I ran PET-OMAD-S in UPET 0.3.1 to find the strain along [001] under uniaxial stress at which AlIn2SbAs2 (Imm2) reaches a volume per atom of 28.385 Å³. The tolerance was 0.010 Å³. Any run would have to use one of -1.2, 0, +1.2 and +2.4 %.

I started at +2.4 %. That gives 28.584 Å³. The current value is too high. The relevant fact here is that stretching a crystal usually gives it more volume. Following it, the next setting is +1.2 %. That run gives 28.488 Å³. A straight line through the last two runs reaches the target at about -0.1 %. The nearest available setting is 0 %, which gives 28.392 Å³. This one is within the tolerance. The search is finished.

I have put every run in the table below, in order.

| strain (%) | volume per atom (Å³) |
|---|---|
| 2.4 | 28.584 |
| 1.2 | 28.488 |
| 0 | 28.392 |